## Selection of crystals of space group P-3m1 by mean nearest-neighbour distance

The task is to identify which of 14 crystals of space group P-3m1 has a mean nearest-neighbour distance of 3.19 Å, within 0.03 Å. The mean nearest-neighbour distance is calculated for one candidate at a time with PBE in VASP. Each candidate is listed below together with its known mean atomic mass.

| candidate | mean atomic mass (u) |
|---|---|
| Ba3ZrNb2O9 | 56 |
| GaMo4P2C | 66 |
| Rb3Ta2NbO9 | 57 |
| Gd2SeO2 | 85 |
| Ga3Ag2 | 85 |
| Co2NiSi6 | 38 |
| Fe5Pt | 79 |
| Cs2MgTiBr6 | 82 |
| CdAg | 110 |
| Nb4BPS2 | 60 |
| Al3Co | 35 |
| CdPb2Te3 | 152 |
| Ca2PbCl6 | 56 |
| Al6Co2RhIr3 | 80 |

Previous results for crystals of space group P-3m1 suggest that a higher mean atomic mass is mostly accompanied by a larger mean nearest-neighbour distance. The next candidate is chosen on this basis.

The first candidate is Ca2PbCl6, whose mean nearest-neighbour distance comes out as 2.91 Å. To raise the result, the next crystal has a higher mean atomic mass: Gd2SeO2, at 85 u. Its calculation gives 2.46 Å. The calculation for Gd2SeO2 runs against the rule of thumb, moving the result away from the target. Other influences besides the mean atomic mass must be present. The search continues. Since the result falls short of the target, the next candidate should have a higher mean atomic mass. This is CdPb2Te3 (152 u), which gives 3.18 Å. The search is therefore complete, with this crystal as the result after three runs.